### Selecting one of the crystals that contain potassium by its minimum direct gap

The question is which of 14 crystals that contain potassium has a minimum direct gap of 2.9 eV, within 0.1 eV. I calculate the minimum direct gap with PBEsol in VASP, one candidate at a time. For each candidate, the mean nearest-neighbour distance is known from earlier calculations:

| candidate | mean nearest-neighbour distance (Å) |
|---|---|
| K2AgSbCl6 (Fm-3m) | 2.83 |
| KCuAgI3 (Pmm2) | 2.83 |
| KLaHfPbO6 (F-43m) | 2.22 |
| KBeSb (P6_3/mmc) | 2.82 |
| KLaSn2O6 (I-42m) | 2.17 |
| K2WSnO6 (Fm-3m) | 2.12 |
| K3SeO4F (I4/mcm) | 2.13 |
| KLaZrTiO6 (F-43m) | 2.13 |
| RbKTa2O6 (Amm2) | 2.16 |
| KFeSe2 (C2/c) | 2.57 |
| KCaHfNbO6 (F-43m) | 2.16 |
| CsKAgSbCl6 (P4/nmm) | 2.82 |
| KNaH2O2 (Pm) | 1.46 |
| KClO4 (I4_1/a) | 1.69 |

Earlier results for crystals that contain potassium show that those with a larger mean nearest-neighbour distance mostly have a smaller minimum direct gap. This relation guides the choice among the candidates.

For KFeSe2, the first candidate, I get 0.5 eV.

The value lies below the target, which points to a smaller mean nearest-neighbour distance. The next candidate is KClO4, with 1.69 Å, and it yields 5.6 eV.

The value lies above the target, which points to a larger mean nearest-neighbour distance. The next candidate is KLaHfPbO6, with 2.22 Å, and it yields 2.7 eV.

The straight line through the last two results meets the target near a mean nearest-neighbour distance of 2.18 Å, so I ran KLaSn2O6, whose mean nearest-neighbour distance of 2.17 Å is the closest left. It gives 1.7 eV.

With KLaSn2O6 the result moved away from the target. So mean nearest-neighbour distance alone does not settle it, and I continue. Since the result is below the target, I picked a crystal with a smaller mean nearest-neighbour distance: K2WSnO6, at 2.12 Å. It gives 2.9 eV.

The result meets the target value 2.9 eV, so this is the crystal I was looking for.